Which strain along [1-100] under uniaxial stress brings the minimum direct gap of Y2ScGaN4 (R-3m) to 1.736 eV, within 0.007 eV? The answer is sought with r2SCAN in VASP. Calculations are available only at the following settings: -4.5, -3, -1.5 and 0 %.

A first calculation at −1.5 % yields 1.772 eV.

Since the result is too high and one run cannot tell the direction, a second run follows at −4.5 %. It gives 1.676 eV.

From the last two runs, a linear estimate gives about −2.6 %. The closest available setting, −3 %, yields 1.735 eV.

This lies within the tolerance of the target, so the search ends after three runs.